Of 9 crystals of space group P4_2/mnm, one is sought whose band gap comes to 2.998 eV, within 0.200 eV. Each candidate is calculated in turn with GLLB-SC in GPAW. The crystal structures were relaxed with PBEsol beforehand. The mean atomic mass of the candidates, known in advance, is listed below.

```
candidate  mean atomic mass (u)
SiO2                       20.0
SnO2                       50.2
BeO                        12.5
HfO2                       70.2
ZrO2                       41.1
MgTa2O6                    53.6
GeO2                       34.9
TiO2                       26.6
MgO                        20.2
```

The search is guided by a trend seen in earlier results for crystals of space group P4_2/mnm: where the mean atomic mass is higher, the band gap is mostly smaller. The first candidate is GeO2, with a band gap of 3.443 eV. The value is too high. With a higher mean atomic mass of 50.2 u, SnO2 is next and gives 3.022 eV. Its result meets the target of 2.998 eV within the tolerance, and the search among the crystals ends.